To find the shear strain between [11-20] and [1-100] at which the band gap of LuSiO (R-3m) comes to 0.611 eV (within 0.007 eV), I ran PBEsol calculations in the unnamed plane-wave code. As for the grid, it covers 0, +1.12, +2.25 and +3.38 % and nothing in between, since no other settings could be run.

At 0 %, the first calculation comes out at 0.624 eV.

With the first run at the end of the range already too high, the search could only move one way. Running +2.25 % gave 0.539 eV.

Since 0 % and +2.25 % bracket the target, I tried +1.12 %, which lies between them, and got 0.606 eV.

With that, the target is met within tolerance and no further runs are needed.

To hit 0.611 eV exactly, interpolation between runs suggests about +0.81 %.